**Locating the share of S replaced by Cl that yields a desired lattice parameter c for Cu2ZnSnS4 (I-4)**

This section locates the share of S replaced by Cl at which the calculated lattice parameter c of Cu2ZnSnS4 (I-4) equals 10.8911 Å, within 0.0100 Å. All runs use PBE+D3 in SIESTA 5.4.2. Only the settings 0, 6.25, 12.5 and 25 % are admissible for the calculations.

A first calculation at 25 % returns 11.1293 Å. The first run used a setting at one end of the available range and gave a value above the target, so only settings on one side remain. The next run, at 12.5 %, gives 11.0417 Å.

Right direction, insufficient step: we continue to 0 % and obtain 10.8968 Å. The search is complete after three runs, since this value matches the target within the tolerance.